We look for a mean nearest-neighbour distance of 2.540 Å, within 0.020 Å, among 13 crystals of four elements. The candidates are calculated one after the other with PBEsol, run in CP2K.

The mean atomic mass is already known for every candidate. It is listed below.

```
candidate    structure  mean atomic mass (u)
La2In3Sn2Pb       Pmmm                133.36
VMoSi3Ge          Amm2                 50.63
ZrTiW2Si4         Pmm2                 77.39
Ni3IrSi3Ge          Pm                 65.65
ZrMo2CN2        I4/mmm                 53.86
Ti2SnPb3O9      P4/mmm                 65.34
Hf4PdPt3Ge4      P-43m                141.34
Ni3RuSi3Ge          R3                 54.25
TaNbVC3            P-6                 60.14
Ti3CoPd2Ge3       Amm2                 70.36
Y8Te3SO8        P4/mmm                 62.70
SrCaTi2O6         P4mm                 31.94
Al2B2AsN3         Amm2                 24.07
```

A trend from earlier results guides the choice. Among crystals of four elements, those whose mean atomic mass is higher mostly have a mean nearest-neighbour distance that is larger.

The first candidate is SrCaTi2O6, which gives 2.047 Å. Too low. To bring the value up, we move to a higher mean atomic mass. The next candidate is Ti3CoPd2Ge3 with 70.36 u, and it gives 2.480 Å. Drawing a straight line through the last two results, we expect the target near a mean atomic mass of 75.68 u. The closest remaining candidate is ZrTiW2Si4 at 77.39 u, and it gives 2.591 Å. No crystal turned up this time. Taken together, the results and the search rule point to a mean atomic mass between 70.36 u and 77.39 u. Yet every candidate still untried lies outside that interval. So the search closes here, and the best result remains that of ZrTiW2Si4, with 2.591 Å.